The question: which of 11 crystals that contain arsenic has a refractive index of 3.07, within 0.02? We calculate the refractive index with r2SCAN in the unnamed code, one candidate at a time. We start from known values. Earlier calculations give the following minimum direct gaps:

```
candidate           minimum direct gap (eV)
Ga4AsP3 (Amm2)                        1.709
AlAs (zinc blende)                    2.631
ZrTiCo2As2 (P-4m2)                    1.490
Al3SbAs2 (I-4m2)                      1.621
AlGa2AsN2 (C222_1)                    1.336
Ga2AsP (Pmn2_1)                       1.580
Ga3AsP2O12 (C2)                       4.747
Al5AsP4 (I-4)                         2.308
Al4GaAsP4 (R3m)                       2.271
AlGa3AsP3 (Cm)                        1.946
Al2Ga4As3P3 (P1)                      1.839
```

The choice is guided by earlier results for crystals that contain arsenic, in which those with a larger minimum direct gap mostly have a lower refractive index.

We begin with AlAs, which gives 2.87. Since the result is below the target, we pick Al5AsP4, with a smaller minimum direct gap of 2.308 eV. Result: 2.74. Contrary to the tendency, the result for Al5AsP4 moves away from the target. Other factors besides the minimum direct gap matter, and we go on. Since the result is below the target, we pick Al2Ga4As3P3, with a smaller minimum direct gap of 1.839 eV. Result: 3.06. This is the crystal we were looking for, found after three runs.